Selecting from crystals that contain zirconium by formation energy

The search covers 11 crystals that contain zirconium. For each candidate, MACE 0.3.16 calculates the formation energy with MACE-MPA-0. The target is −1.7422 eV/atom, with a tolerance of 0.1000 eV/atom.

Each candidate has a volume per atom from earlier calculations. These values are collected in the following table.

```
candidate   structure  volume per atom (Å³)
Zr3Si3N8         Imm2                12.070
ZrGeSb         P4/nmm                20.947
ZrAg2WS6           R3                20.664
Zr7C3N4          C2/m                12.544
Zr2HfSiO8          Pm                11.794
ZrNbPb2O6       Fm-3m                14.336
Zr2HfTi3N6         Cm                10.861
Zr2TiPb3O9         Pm                14.695
Zr3SiO8          Pmmm                10.535
ZrReSi          P-62m                16.233
ZrZn2In        P4/mmm                18.446
```

For crystals that contain zirconium, earlier results show a trend. Where the volume per atom is larger, the formation energy is mostly higher. The choice of candidates follows this trend.

The search begins with ZrReSi, which gives a formation energy of −0.7577 eV/atom. The target is lower than this result. The next choice is Zr7C3N4, whose volume per atom is smaller, at 12.544 Å³. It gives −1.4335 eV/atom. Fitting a straight line to the last two results gives a volume per atom of about 10.859 Å³. Of the candidates left, Zr2HfTi3N6 is closest, with 10.861 Å³. It yields −1.7385 eV/atom. This crystal is the one that was looked for. The search ends here.